Among 9 films that contain zinc, one with a band gap of 1.749 eV, within 0.090 eV, is sought. The band gap is calculated for one candidate at a time at the PBEsol level with VASP.

Earlier calculations provide the mean nearest-neighbour distance of every candidate, and these values are collected below.

```
candidate         crystal structure                     film  mean nearest-neighbour distance (Å)
MgZn2S3(100)                  I-4m2                    3.8 Å                                2.261
Zn3AsP5(001)                      –  14 Å, As at the surface                                2.238
ZnGa2S3O(101)                     –    9 Å, O at the surface                                2.047
MgZn2HgS4(11-20)               P3m1                    3.9 Å                                2.303
Mg2ZnCdS4(11-20)               R-3m                    5.5 Å                                2.502
HgZnTe2(11-20)                  R3m                    4.4 Å                                2.615
SrZn2Sb2(10-11)               P-3m1                    6.9 Å                                2.729
ZnSe(110)               zinc blende                   11.9 Å                                2.405
Zn2PI(11-20)                   P3m1                    4.0 Å                                2.340
```

In previous results for films that contain zinc, the mean nearest-neighbour distance and the band gap tend to move in opposite directions, so a larger mean nearest-neighbour distance is taken to indicate a smaller band gap when candidates are selected.

Calculation of the first candidate, MgZn2HgS4(11-20), gives 2.447 eV. Since this result is too high, a crystal with a larger mean nearest-neighbour distance is selected next: ZnSe(110), with 2.405 Å, which gives 1.708 eV. This crystal is therefore the one sought, and the search was ended after two runs.